Our aim was to tune the biaxial strain in the (001) plane until the volume per atom of Si5GeN8 (Pm) came within 0.04 Å³ of 11.11 Å³. All runs were done in MACE 0.3.16 with MACE-MPA-0. The calculations could be done at -3, -1.5, 0, +1.5 and +3 % only.

At 0 %, the result is 10.90 Å³.

Since stretching a crystal usually gives it more volume and our value was too low, it made sense to try +1.5 % next. That run gave 11.11 Å³. That lies within the tolerance of the target, so no more runs are needed.